### Which biaxial strain in the (0001) plane gives TiMoTe2Se2 (P3m1) the wanted mean nearest-neighbour distance

This search finds the biaxial strain in the (0001) plane that gives TiMoTe2Se2 (P3m1) a mean nearest-neighbour distance of 2.633 Å, within 0.001 Å. Each run is a rev-vdW-DF2 calculation in VASP 6.6.1. The accessible settings are limited to 0, +0.8, +1.6 and +2.4 %.

The first run, at 0 %, gives 2.622 Å.

So far the result is too low. Because stretching a crystal usually moves its atoms apart, the search moves to +0.8 %. The result there is 2.627 Å.

Drawing a straight line through the last two points puts the target near +1.76 %. At +1.6 %, the nearest available setting, the value is 2.633 Å.

This matches the target within the tolerance. The search ends here, after three runs.